To find the pressure at which YGeSbS4 (I-4m2) has a lattice parameter a of 5.373 Å, within 0.003 Å, a series of PBEsol calculations was run in GPAW. Runs can be performed at 0, 1, 2 and 3 GPa, and at no settings in between.

The search begins at 0 GPa, with a result of 5.418 Å. At this point the result is too high. It is known that pressure usually shortens the lattice parameters. This points the search toward 1 GPa, where the value is 5.395 Å. A linear estimate from the last two results places the target near 2.0 GPa, so the next run is at 2 GPa, the closest available setting. It yields 5.373 Å. The value is close enough to the target, and the search ends after three runs.